Among 12 crystals of space group Cm, the task is to find one with a minimum direct gap of 0.44 eV, within 0.10 eV. The minimum direct gap is calculated with rSCAN in VASP, one candidate at a time. Earlier calculations give the mean nearest-neighbour distance of each candidate, as listed below.

```json
[
  {"candidate": "In2AsP", "mean nearest-neighbour distance (Å)": 2.578},
  {"candidate": "AlGaIn3As3P2", "mean nearest-neighbour distance (Å)": 2.474},
  {"candidate": "Ta3VN4O4", "mean nearest-neighbour distance (Å)": 1.892},
  {"candidate": "Ta3BiN4O4", "mean nearest-neighbour distance (Å)": 1.966},
  {"candidate": "Ga4As3P", "mean nearest-neighbour distance (Å)": 2.407},
  {"candidate": "AlBN2", "mean nearest-neighbour distance (Å)": 1.660},
  {"candidate": "Mg2In2CdSiO8", "mean nearest-neighbour distance (Å)": 1.924},
  {"candidate": "ZrHfPb2Se6", "mean nearest-neighbour distance (Å)": 2.594},
  {"candidate": "Ga3InAs4", "mean nearest-neighbour distance (Å)": 2.478},
  {"candidate": "Ta3SbN4O4", "mean nearest-neighbour distance (Å)": 1.945},
  {"candidate": "Al2GaIn2Sb5", "mean nearest-neighbour distance (Å)": 2.702},
  {"candidate": "In4As3P", "mean nearest-neighbour distance (Å)": 2.601}
]
```

For crystals of space group Cm, earlier results indicate that the minimum direct gap is mostly smaller where the mean nearest-neighbour distance is larger. The choice of candidates follows this trend.

A first calculation for Ta3VN4O4 gives a minimum direct gap of 1.56 eV. Since the value is too high, the next choice is Ta3BiN4O4, with a larger mean nearest-neighbour distance of 1.966 Å. The result is 1.63 eV. The result for Ta3BiN4O4 moved away from the target, against the rule of thumb, so the mean nearest-neighbour distance does not settle the matter on its own. The search continues. Since the value is too high, the next choice is Ga4As3P, with a larger mean nearest-neighbour distance of 2.407 Å. The result is 1.18 eV. That is too high. A candidate with a larger mean nearest-neighbour distance is needed, so In4As3P (2.601 Å) comes next and gives 0.26 eV. From the last two results, a straight line reaches the target at a mean nearest-neighbour distance of roughly 2.563 Å. The remaining candidate closest to this is In2AsP, at 2.578 Å, and it gives 0.50 eV. This is the crystal the search was looking for.